Goal: a volume per atom of 8.037 Å³ for Li3VCo2O6 (C2/m), within 0.006 Å³, by choice of strain along [010] under uniaxial stress. The runs are done with PBEsol in VASP 6.6.1. The choice of settings is limited to -3, -2, -1 and 0 %.

Starting at 0 % gives 8.163 Å³.

The value so far is too high. Since stretching a crystal usually gives it more volume, the next run uses -1 %. It gives 8.122 Å³.

From the last two runs, a linear estimate gives roughly -3.1 %. The nearest setting is -3 %, with a result of 8.040 Å³.

This falls within the tolerance. The search is complete after three runs.